**Identifying a crystal with a given maximum gap near the Fermi level among indium-doped crystals that contain sulfur**

Which of 12 indium-doped crystals that contain sulfur has a maximum gap near the Fermi level of 0.33 eV, within 0.05 eV? The maximum gap near the Fermi level is calculated for one candidate at a time with PBEsol in the unnamed code.

Values of the change in volume per atom are already available for all candidates from earlier calculations and are summarized in the following table.

```
candidate     crystal structure                                                                defect  change in volume (%)
Cu2SiS3                      Cc                                            In-doped, cell of 36 atoms                 2.310
MgCdSeS                    P3m1                                            In-doped, cell of 36 atoms                 1.063
CdPbSeS                     R3m                                            In-doped, cell of 28 atoms                -0.772
Cd2TeS                     P3m1    In-doped, +3% biaxial strain in the (0001) plane, cell of 36 atoms                 0.191
MgPb5Se4S2                 C2/m                                            In-doped, cell of 48 atoms                -0.533
SrSnS3                     Pnma                                            In-doped, cell of 40 atoms                -0.036
CaSO4                      Cmcm                                            In-doped, cell of 48 atoms                 0.982
Zn2CdHgSe2S2                 Pm                                            In-doped, cell of 32 atoms                 0.876
Ga2S3                      P6_1                                            In-doped, cell of 30 atoms                 1.968
CdS                         R3m  In-doped, −0.75% biaxial strain in the (111) plane, cell of 32 atoms                 0.768
Zn3Cd2Se4S                  R3m                                            In-doped, cell of 40 atoms                 0.982
ZnCu2GeS4                Pmn2_1                                            In-doped, cell of 32 atoms                 1.665
```

The choice of the next candidate follows a tendency seen in earlier results for indium-doped crystals that contain sulfur, where a larger change in volume per atom mostly goes with a larger maximum gap near the Fermi level.

A first calculation for In-doped MgPb5Se4S2 yields 0.41 eV. Because this is too high, the search moves to In-doped CdPbSeS, a crystal with a smaller change in volume per atom of -0.772 %. Its result is 0.36 eV. The search thus ends with this crystal, which meets the target within the tolerance.